At what pressure does Li2V3MnO8 (R3m) have a lattice parameter a of 5.91 Å, to within 0.01 Å? I find out with calculations in SevenNet, using SevenNet-l3i5. I can only run calculations at the following settings: 0, 2, 4 and 8 GPa.

Beginning with 0 GPa, I get 5.96 Å. I next try 2 GPa, because the current value is too high and pressure usually shortens the lattice parameters. The run gives 5.94 Å.

Drawing a straight line through the two latest results, I expect the target at roughly 5.0 GPa. The nearest setting I can use is 4 GPa. It gives 5.91 Å. This is within the tolerance, so I stop here.